# Search for the biaxial strain in the (0001) plane at which MgTe (wurtzite) reaches a set in-plane stress

I want to find the biaxial strain in the (0001) plane at which MgTe (wurtzite) has an in-plane stress of -1.53 GPa, within 0.10 GPa. For this, I run PBEsol calculations in VASP. I can run the calculations only at the following settings: -2.4, -1.2, +1.2 and +2.4 %.

The first run, at +2.4 %, gives 1.33 GPa. The result so far is too high. Since more stretching needs more tensile stress, I move to +1.2 %, which gives 0.69 GPa. I estimate the target at about -3.0 % with a straight line through the previous two runs. Running at -2.4 %, the nearest setting, I obtain -1.48 GPa. With this the target is met, and I close the search after three runs.

All runs described so far are summarized below in the order in which I carried them out.

<table>
<tr><th>strain (%)</th><th>in-plane stress (GPa)</th></tr>
<tr><td>2.4</td><td>1.33</td></tr>
<tr><td>1.2</td><td>0.69</td></tr>
<tr><td>-2.4</td><td>-1.48</td></tr>
</table>